Search for the strain along [001] under uniaxial stress that gives Al3Ga3As5N (Pm) a target mean nearest-neighbour distance

At which strain along [001] under uniaxial stress does Al3Ga3As5N (Pm) have a mean nearest-neighbour distance of 2.2873 Å? A deviation of up to 0.0007 Å is accepted. The search uses GFN1-xTB calculations run in tblite 0.8.0. Only the settings -2.4, -1.2, 0, +1.2 and +2.4 % are available for runs.

At 0 %, the first run gives 2.2916 Å. Status: the value is too high. Known relation: stretching a crystal usually moves its atoms apart. Next setting: -1.2 %. Result: 2.2876 Å. The tolerance is met. The search concludes with two runs in total.